# Adjusting biaxial strain in the (001) plane to reach a set density for TiSi (Pnma)

Runs with PBE in VASP are used to locate the biaxial strain in the (001) plane at which the density of TiSi (Pnma) equals 4.350 g/cm³, within 0.010 g/cm³. The calculations can be done at -2.25, -1.5, -0.75 and 0 % and at no other settings.

Starting at 0 %, the result is 4.230 g/cm³.

The value is too low. Stretching a crystal usually lowers its density, so the search moves to -0.75 %, which gives 4.278 g/cm³.

Same direction, further: run at -1.5 %, giving 4.326 g/cm³.

Still short of the target. Next run further on, at -2.25 %: 4.375 g/cm³.

-2.25 % and -1.5 % are adjacent settings. The target 4.350 g/cm³ lies between their results, but neither is within tolerance. Closest: -1.5 %, with 4.326 g/cm³. Linear interpolation between the two reaches the target at about -1.87 %.